**Target ionisation energy in sheets that contain arsenic**

Goal: find, among 12 sheets that contain arsenic, a crystal whose ionisation energy is within 0.1 eV of 5.5 eV. The ionisation energy of each candidate is calculated separately with PBE+D3(BJ) in GPAW. Values of band gap from earlier calculations are available for all candidates and are shown in the following table.

```json
[
  {"candidate": "AsP", "form": "2 layers", "band gap (eV)": 0.3},
  {"candidate": "AsI3", "form": "single layer", "band gap (eV)": 2.2},
  {"candidate": "SbAsI6", "form": "2 layers", "band gap (eV)": 2.0},
  {"candidate": "As2Se3", "form": "4 layers", "band gap (eV)": 0.6},
  {"candidate": "Bi4AsTe4Cl", "form": "single layer", "band gap (eV)": 0.3},
  {"candidate": "CaAsTe3", "form": "3 layers", "band gap (eV)": 0.6},
  {"candidate": "GeAsSe", "form": "3 layers", "band gap (eV)": 1.6},
  {"candidate": "BiAsTe2Se", "form": "single layer", "band gap (eV)": 0.8},
  {"candidate": "SbAsTe2S", "form": "single layer", "band gap (eV)": 0.8},
  {"candidate": "BiAsN2F2", "form": "single layer", "band gap (eV)": 2.3},
  {"candidate": "Bi2SbAsTe5Se", "form": "single layer", "band gap (eV)": 0.5},
  {"candidate": "AsPO4", "form": "2 layers", "band gap (eV)": 4.1}
]
```

Within sheets that contain arsenic, earlier results link a larger band gap to a higher ionisation energy in most cases. Candidates are chosen with this in mind.

1. The first candidate is Bi4AsTe4Cl, with an ionisation energy of 4.9 eV.
2. Too low. Next is BiAsTe2Se, whose band gap is larger at 0.8 eV. Result: 5.1 eV.
3. Since the value is below the target, the next candidate has a larger band gap: GeAsSe at 1.6 eV, giving 5.5 eV.

This value matches the target of 5.5 eV within the tolerance, so the search ends with this crystal.